The question is at which biaxial strain in the (0001) plane the in-plane stress of Ge3N4 (P6_3/m) reaches 1.8 GPa, within 0.4 GPa. It is answered by calculations with PBE in GPAW. At settings other than -1, -0.5, +0.5 and +1 %, no runs could be done.

The calculation at -0.5 % serves as a starting point and gives -2.0 GPa. The current result is too low, and more stretching needs more tensile stress. This fixes the side on which the next setting is chosen. At +1 % the calculation gives 3.9 GPa. A straight line fitted through the two latest points meets the target near +0.47 %. The closest setting available, +0.5 %, yields 2.0 GPa. This lies within the tolerance, and the search ends after three runs.

All runs of this section are collected in the following table in chronological order.

| strain (%) | in-plane stress (GPa) |
|---|---|
| -0.5 | -2.0 |
| 1 | 3.9 |
| 0.5 | 2.0 |